# Progress on finding the biaxial strain in the (0001) plane that gives TaSnSe2S2 (P3m1) the wanted density

At what biaxial strain in the (0001) plane does the density of TaSnSe2S2 (P3m1) come to 6.68 g/cm³, within 0.01 g/cm³? To answer this, we ran calculations with PBE+D3(BJ) in VASP 6.6.1 at a sequence of settings. The calculations could only be carried out at -2.4, -1.6, -0.8 and 0 %, so the answer has to be read from these settings.

We began at 0 % and obtained 6.60 g/cm³. The value obtained so far was too low, and since stretching a crystal usually lowers its density, the search moved to -1.6 %, which gave 6.75 g/cm³. Drawing a straight line through the two most recent results puts the target near -0.85 %. We therefore chose -0.8 %, which is as close as the settings allow, and found 6.67 g/cm³. The target of 6.68 g/cm³ is therefore met at -0.8 %, where the value is 6.67 g/cm³, and three runs were needed to get there.